# Workflow record: volume per atom of TaVSi2 (Pmmm) controlled by pressure

For TaVSi2 (Pmmm), the pressure was sought at which the volume per atom equalled 12.6 Å³ to within 0.1 Å³. The runs used LDA in GPAW. The set of settings at which runs could be made was restricted to 0, 5, 10 and 20 GPa.

The first run, at 0 GPa, gave 13.8 Å³. Because pressure lowers the volume per atom, a result that was too high indicated which side to search next. The workflow ran 10 GPa and obtained 13.2 Å³.

A straight line through the last two runs reached the target at about 20.0 GPa. The nearest setting available was 20 GPa, which gave 12.6 Å³. This was within the tolerance of the target, and the search ended after three runs.